At which thickness of a film with (111) faces does the work function of Pt (fcc) reach 5.810 eV, within 0.007 eV? We answer this with PBE calculations in Quantum ESPRESSO. Our setup supports runs at 6.9, 11.5, 16 and 20.6 Å only.

Starting at 11.5 Å, the calculation gives 5.697 eV. To find the direction after a result below the target, we run at 20.6 Å and obtain 5.675 eV. The result moves away from the target, so we reverse the direction and run at 6.9 Å, obtaining 5.806 eV. This value falls within the tolerance, and the search concludes.